For Fe3Co10Pt (P3m1), I searched for the biaxial strain in the (0001) plane that brings the density to 9.98 g/cm³ ± 0.05 g/cm³. All runs used PET-OMat-S in UPET. I can only run calculations at the following settings: -2, -1, 0, +1 and +2 %.

I started at 0 % and obtained 9.85 g/cm³.
The last value was too low. Because stretching a crystal usually lowers its density, I chose -2 % for the next run, and it gave 10.32 g/cm³.
The linear estimate from the two latest runs is -0.6 %. Taking the nearest setting, -1 %, I obtained 10.08 g/cm³.
I found no setting that gives 9.98 g/cm³ within the tolerance. The settings -1 % and 0 % are adjacent, and their results lie on either side of the target without reaching it. Of the two, -1 % comes closest with 10.08 g/cm³. Interpolating linearly, the target would be reached at about -0.6 %.